Ba2Zr3PbO9 (P4/mmm): mean nearest-neighbour distance against pressure

Question: at which pressure does the mean nearest-neighbour distance of Ba2Zr3PbO9 (P4/mmm) reach 2.245 Å, within 0.002 Å? We answer this with PBEsol calculations in VASP 6.6.1. The list of possible settings is fixed: 0, 2.5, 5, 7.5 and 10 GPa. Runs at other settings are not possible.

The first run, at 0 GPa, gives 2.255 Å. So far the result is too high. From physics, pressure usually brings the atoms closer together. The next setting is chosen on the side this points to. 2.5 GPa gives 2.244 Å. That is close enough to 2.245 Å. We stop after two runs. If exactly 2.245 Å is needed, interpolation points to about 2.27 GPa.